### A worked example: screening crystals that contain silicon by density

Which of these 16 crystals that contain silicon has a density of 7.4 g/cm³, to within 0.2 g/cm³? To find out, we calculate the density for one candidate at a time, using revTPSS in VASP. For each candidate, the mean atomic mass is already available. The table below lists it.

| candidate | mean atomic mass (u) |
|---|---|
| TaWSi2C4 (P3m1) | 59 |
| SrSi (Cmcm) | 58 |
| Ti2WSi2 (P4/mbm) | 67 |
| Ti2VSi4Ge2 (C222) | 45 |
| ZrPtSi (half-Heusler) | 105 |
| Si3GeO8 (C2/m) | 24 |
| HfCoNiSi2 (I-4m2) | 70 |
| SiGe3 (P6_3mc) | 61 |
| ZrBeSi (P6_3/mmc) | 43 |
| Ti2TaSi2 (P4/mbm) | 67 |
| Co4Si3Ge (R3) | 49 |
| Nb4Co4SiGe3 (P-43m) | 71 |
| WSi2 (P6_222) | 80 |
| SiGe4Sn5 (Cm) | 91 |
| AlNi6Si (P4/mmm) | 51 |
| SiGe (zinc blende) | 50 |

Earlier calculations on crystals that contain silicon show a trend that guides our choice: crystals of this kind with a higher mean atomic mass mostly have a higher density.

The first candidate is AlNi6Si. Its density comes out as 8.0 g/cm³.

To bring the value down, a crystal with a lower mean atomic mass is needed. ZrBeSi, with a mean atomic mass of 43 u, gives 5.0 g/cm³.

A straight line through the last two results puts the target at a mean atomic mass of about 49 u. Of the candidates left, Co4Si3Ge comes nearest, with 49 u, and it gives 7.5 g/cm³.

This falls within the tolerance, so the search is complete after three runs, and this crystal is our answer.